Out of 9 crystals with the antifluorite structure, we wanted the one whose density is 11.601 g/cm³, give or take 0.400 g/cm³. Each candidate was calculated in turn with RPBE, using SIESTA 5.4.2.

What we did know from the start is the mean atomic mass of each crystal:

```
candidate  mean atomic mass (u)
Ga2Au                       112
Ta2Co                       140
Ga2Pt                       112
Al2Pt                        83
Co2Si                        49
Ca2Si                        36
Hf2Co                       139
V2Co                         54
Mg2Si                        26
```

The choice is guided by earlier results for crystals with the antifluorite structure: in those, a higher mean atomic mass mostly came with a higher density.

I started with V2Co, which gives 6.097 g/cm³. Since the value falls short, the next candidate is Ga2Au, whose mean atomic mass of 112 u is higher. The result is 8.929 g/cm³. That is too low, so the next candidate should have a higher mean atomic mass: Ta2Co, with a mean atomic mass of 140 u. It gives 13.130 g/cm³. The last two results, joined by a straight line, reach the target at a mean atomic mass near 130 u. Hf2Co is the nearest remaining candidate, at 139 u, and comes out at 11.457 g/cm³. That is close enough to 11.601 g/cm³, so the search stops with this crystal.